Among 9 crystals that contain cadmium, we look for a band gap of 2.6 eV, allowing 0.1 eV. Candidates are calculated one after another with optB86b-vdW in VASP. We used structures previously relaxed at the PBEsol level.

The mean atomic mass is already known for each candidate and is listed below.

\begin{tabular}{lrr}
\hline
candidate & structure & mean atomic mass (u) \\
\hline
CdHgTeSe & R3m & 130 \\
Cd3Br2Cl2F2 & Fmmm & 67 \\
HfCdO3 & C2/m & 68 \\
ZnCd2HgSe4 & Cm & 101 \\
Cd4Se3S & Pmmm & 90 \\
CdHgS2 & P3m1 & 94 \\
MgZnCd3Te5 & Cm & 106 \\
ZnCdSeS & R3m & 72 \\
CdSnTe2 & R-3m & 122 \\
\hline
\end{tabular}

In earlier results for crystals that contain cadmium, candidates with a higher mean atomic mass were mostly those with a smaller band gap. This informs which one we try next.

CdSnTe2 comes first, and its band gap is 0.0 eV.

The value is too low, and HfCdO3, having a lower mean atomic mass of 68 u, is therefore examined. It gives 2.6 eV.

With this result the crystal meets the target of 2.6 eV, and we stop after two runs.